A target lattice parameter a of 3.900 Å, with a tolerance of 0.008 Å, is set for ZrAl3 (I4/mmm). The required pressure is located by calculations with PET-OMat-S in UPET 0.3.1. Calculations can be carried out at 0, 5, 10 and 15 GPa and at no other settings.

The search is started at 0 GPa, where 4.016 Å is obtained.

The value obtained so far is too high. Since pressure usually shortens the lattice parameters, 10 GPa was run next, and 3.905 Å was obtained. With this, 3.900 Å is reached within the tolerance, and no further setting is tried.